Out of 11 crystals of space group C2/m, we want the one with a maximum zone-centre phonon frequency without LO shift of 877.96 cm⁻¹, give or take 20.00 cm⁻¹. Each candidate gets its own PET-OMat-S run in UPET. The table lists the mean atomic mass for each candidate. We have those numbers already.

```
candidate  mean atomic mass (u)
Sc4AlInN6                  33.8
GePbI4                    131.2
Ba3MoO6                    60.4
MnCuB8                     20.5
Zr2Si3Pb                   79.0
Pb2BiAsS6                  89.1
Zr2GaSi3                   56.1
Nb2Mo3                     94.7
La2Nb2O9                   46.7
Ni3Ag2Sn2                  89.9
Sr3Ir2S7                   72.6
```

Earlier results for crystals of space group C2/m show a pattern. Those with a higher mean atomic mass mostly have a lower maximum zone-centre phonon frequency without LO shift. We use that to pick the next candidate. For La2Nb2O9, the maximum zone-centre phonon frequency without LO shift is 821.62 cm⁻¹. That's our starting point. That's below the target. We go for a lower mean atomic mass: Sc4AlInN6, with 33.8 u. Result: 659.57 cm⁻¹. With Sc4AlInN6 we drifted away from the target. So there's more to it than the mean atomic mass. Let's continue. Since the value falls short of the target, a crystal with a lower mean atomic mass is chosen next. This is MnCuB8, at 20.5 u, which gives 889.96 cm⁻¹. That does it. The value for MnCuB8 is 889.96 cm⁻¹, within range of 877.96 cm⁻¹.